This section describes how I searched for the biaxial strain in its plane at which the density of states near the Fermi level of HfVS4 (single layer) equals 0.472 states/eV per atom within 0.004 states/eV per atom, with calculations at the PBEsol level in FLEUR. Only 0, +1, +2 and +4 % can be used as settings.

A first run at +2 % results in 0.512 states/eV per atom. The value is too high. Since one run alone does not indicate the direction, I tried 0 % next and obtained 0.472 states/eV per atom. This is within the tolerance of the target, so I stopped the search here.